This entry searches for the biaxial strain in the (001) plane at which Al7As6P (Imm2) has a mean nearest-neighbour distance of 2.463 Å, within 0.001 Å. All runs use PET-OMat-S in UPET. Runs are available only at -1, -0.5, 0, +0.5 and +1 %.

Starting at 0 % gives 2.454 Å. So far the value is too low. The search moves to +0.5 % because stretching a crystal usually moves its atoms apart. Result: 2.458 Å. By a straight line through the last two results, the target lies near +1.12 %. So the next run is at +1 %. It gives 2.463 Å. This meets the target of 2.463 Å. No further runs.